Here the question is which of 12 films that contain selenium reaches a minimum direct gap of 3.96 eV, within 0.08 eV. We answer it by calculating one candidate after another with PBEsol in VASP 6.6.1.

Previous calculations fix the mean nearest-neighbour distance of every candidate. The table below gathers these results.

| candidate | crystal structure | film | mean nearest-neighbour distance (Å) |
|---|---|---|---|
| Mg6Te5Se(10-10) | P-3m1 | 3.6 Å | 2.66 |
| Bi2TeSe(11-20) | R-3m | 4.7 Å | 2.74 |
| Pb5Te3Se2(010) | C2/m | 12.6 Å | 2.96 |
| SnPbTeSe(100) | P4/nmm | 8.8 Å | 2.90 |
| LiInSe2(010) | Pna2_1 | 4.2 Å | 2.48 |
| Bi2SeO2(101) | I4/mmm | 3.7 Å | 2.28 |
| Zn5Si5Se2C5S3(11-20) | – | 8 Å, Se at the surface | 1.98 |
| K4SeC4S3N4(010) | – | 13 Å, Se at the surface | 1.72 |
| Hg2TeSe(110) | – | 9 Å, Te at the surface | 2.64 |
| BaTiAg2Se4(001) | I222 | 12.6 Å | 2.55 |
| CdSe(11-20) | wurtzite | 6.5 Å | 2.59 |
| NaLiSb2Se4(010) | Cm | 11.5 Å | 2.62 |

The search draws on a trend among films that contain selenium: in earlier results, those with a larger mean nearest-neighbour distance mostly show a smaller minimum direct gap.

1. First in line is CdSe(11-20), with a calculated minimum direct gap of 1.76 eV.
2. That is too low, so the next candidate has a smaller mean nearest-neighbour distance: Zn5Si5Se2C5S3(11-20), at 1.98 Å. It gives 0.83 eV.
3. Against expectation, Zn5Si5Se2C5S3(11-20) lands further from the target. The mean nearest-neighbour distance alone does not govern the result, so we keep searching. To raise the result, the next candidate is K4SeC4S3N4(010), whose mean nearest-neighbour distance of 1.72 Å is smaller. It gives 3.96 eV.

This meets the target of 3.96 eV, so this crystal is the one sought.